# The pressure at which Ba2LaCu3O7 (Pmmm) reaches a target volume per atom

We want to find the pressure at which the volume per atom of Ba2LaCu3O7 (Pmmm) reaches 12.62 Å³, within 0.04 Å³. We answer this with calculations using PBEsol in VASP. The runs are limited to 0, 2.5, 5, 7.5 and 10 GPa.

We start at 7.5 GPa. The result is 12.79 Å³.

It is known that pressure lowers the volume per atom. The current value is too high, so the next setting was 10 GPa. This run gave 12.60 Å³. This result is within the tolerance. The search took two runs in total.